There are 14 crystals that contain carbon to choose from, and the goal is a shear modulus of 32.5 GPa within 7.0 GPa. Candidates are calculated in turn with PBEsol in the unnamed code. Here is the formation energy of each candidate, taken from earlier calculations:

| candidate | formation energy (eV/atom) |
|---|---|
| NbAlWC (P-6m2) | -0.33 |
| NbRuMoC (P-6m2) | -0.20 |
| ZrTiC2 (P4/mmm) | -0.83 |
| Ge2Sn3C (P3m1) | 0.49 |
| Nb5C2N3 (P-6m2) | -0.92 |
| ZrAlCN (R3m) | -0.84 |
| VWC2 (R3m) | 0.29 |
| ZrMo2CN2 (P3m1) | -0.63 |
| ScAuC (P6_3mc) | 0.08 |
| ZrNbCN (P3m1) | -1.16 |
| Ta2VCN2 (P3m1) | -0.95 |
| Ta2MoC3 (P-3m1) | -0.42 |
| MgTi4InC2 (P-6m2) | -0.64 |
| Si7GeC8 (Pm) | -0.19 |

The choice follows a trend seen in earlier results for crystals that contain carbon: those with a higher formation energy mostly have a lower shear modulus.

1. Starting with ZrNbCN, the calculated shear modulus is 160.2 GPa.
2. To bring the value down, the next candidate has a higher formation energy: NbRuMoC (-0.20 eV/atom). The result is 120.0 GPa.
3. Too high. The next candidate is Ge2Sn3C, whose formation energy is higher at 0.49 eV/atom, and it gives 33.1 GPa.

With this result inside the tolerance, the search is complete after three runs.